Which biaxial strain in the (001) plane gives GaIn3P4 (Amm2) a mean nearest-neighbour distance of 2.4703 Å, within 0.0009 Å? Calculations with PBEsol in VASP settle this. Only 0, +0.75, +1.5 and +2.25 % are available as settings for the runs.

We begin with 0 %, which gives 2.4525 Å.

With the value too low, we turn to +1.5 %, because stretching a crystal usually moves its atoms apart. This run gives 2.4640 Å.

A straight line through the last two runs reaches the target at about +2.32 %. The nearest available setting is +2.25 %, which gives 2.4697 Å.

This meets the target of 2.4703 Å within the tolerance, which ends the search after three runs.